Crystal selection by formation energy among crystals of space group Fddd

Target: formation energy of -0.52 eV/atom, tolerance 0.04 eV/atom. Candidates: 9 crystals of space group Fddd. Method: PBE. Program: the unnamed code. Calculations are made one candidate at a time.

Values of mean nearest-neighbour distance for all candidates are available from earlier calculations and are given in the table.

| candidate | mean nearest-neighbour distance (Å) |
|---|---|
| K2Li2GeSe4 | 2.643 |
| TiGe2 | 2.641 |
| VSn2 | 2.797 |
| K2Na2GeSe4 | 2.711 |
| LiAuS | 2.410 |
| InHO | 2.051 |
| InOF | 2.170 |
| InBrO | 2.358 |
| CrSn2 | 2.777 |

For crystals of space group Fddd, earlier results indicate that mean nearest-neighbour distance and formation energy mostly rise together: a larger mean nearest-neighbour distance goes with a higher formation energy. This relation is used to select candidates.

1. The search begins with CrSn2, which gives 0.16 eV/atom.
2. Above target. Selecting a smaller mean nearest-neighbour distance: LiAuS, mean nearest-neighbour distance 2.410 Å, result -0.74 eV/atom.
3. The value is too low. TiGe2, with its larger mean nearest-neighbour distance of 2.641 Å, is calculated next and yields -0.42 eV/atom.

Search terminated without result. From the results so far and the search rule, the sought crystal should have a mean nearest-neighbour distance between 2.410 Å and 2.641 Å. None of the untried candidates falls in this interval. Closest value obtained: -0.42 eV/atom, for TiGe2.